Finding the biaxial strain in the (001) plane that gives YH3 (Fm-3m) a chosen strain normal to the plane

At which biaxial strain in the (001) plane does the strain normal to the plane of YH3 (Fm-3m) come to -1.7 %, within 0.4 %? We answer this with PET-OMat-S calculations in UPET 0.3.1. We can run the calculation at -2.4, -1.2, +1.2 and +2.4 %, and at no other setting.

At +2.4 %, the first run yields -3.4 %. The value so far is too low. We know that a crystal that is stretched in a plane usually gets thinner across it. The next setting is therefore -1.2 %. It gives 2.2 %. A straight line through the last two runs reaches the target at about +1.3 %. The nearest available setting is +1.2 %. It gives -1.8 %. This is within the tolerance. The search ends.

The next table gives each run from this solution in sequence.

```json
[
  {"strain (%)": 2.4, "normal strain (%)": -3.4},
  {"strain (%)": -1.2, "normal strain (%)": 2.2},
  {"strain (%)": 1.2, "normal strain (%)": -1.8}
]
```